The aim here is to find at which biaxial strain in the (11-20) plane the in-plane stress of CrInO3 (R3c) comes to -5.20 GPa, within 0.50 GPa. I answer this with PET-OMat-S calculations in UPET. Calculations can be carried out only at the following settings: -2, -1, +1 and +2 %.

The initial calculation at +1 % resulted in 2.65 GPa. The value obtained so far was too high. Since more stretching needs more tensile stress, I chose -1 % as the next setting, which gave -2.64 GPa. A straight line through the last two runs reaches the target at about -2.0 %. The nearest available setting is -2 %, which gave -5.44 GPa. The result agrees with the target within the tolerance, and the search was complete after three runs.